Matching a set transverse speed of sound across crystals that contain bromine

Among 12 crystals that contain bromine, one with a transverse speed of sound of 1.725 km/s is sought. The tolerance is 0.030 km/s. Calculations run one by one with MACE and MACE-MPA-0+D3(BJ). For each candidate, the mean atomic mass is known in advance:

| candidate | mean atomic mass (u) |
|---|---|
| Cd2Bi2BrClO4 (Pm) | 82.2 |
| LiBrO3 (R3m) | 27.0 |
| Zn2BrN (Pnma) | 56.2 |
| Y2BiSb3Br2O8 (I4mm) | 65.0 |
| Hf4As2BrClO4 (P1) | 86.9 |
| CdBiBrO2 (P2_1/m) | 86.7 |
| Cs2Sn2I3Br3 (Pmmm) | 112.4 |
| Cs2Pb2Br5Cl (I4/mmm) | 111.5 |
| SrHgPBr (Pmm2) | 99.8 |
| K2PtI2Br2 (Cmmm) | 98.1 |
| Hf2AsBrO2 (P2_1) | 90.6 |
| BaBrClO6 (Cc) | 38.7 |

This search draws on earlier results for crystals that contain bromine. In those, the transverse speed of sound was mostly lower when the mean atomic mass was higher. The next candidate is chosen accordingly.

First, Cs2Sn2I3Br3 is calculated. It gives 1.464 km/s. The value is too low. The search moves to a lower mean atomic mass. For Hf2AsBrO2, with 90.6 u, the result is 2.143 km/s. The last two results, joined by a straight line, suggest a mean atomic mass of about 104.0 u. Among those left, SrHgPBr (99.8 u) is closest, and it gives 1.697 km/s. With this result the search is complete after three runs. This crystal is the answer.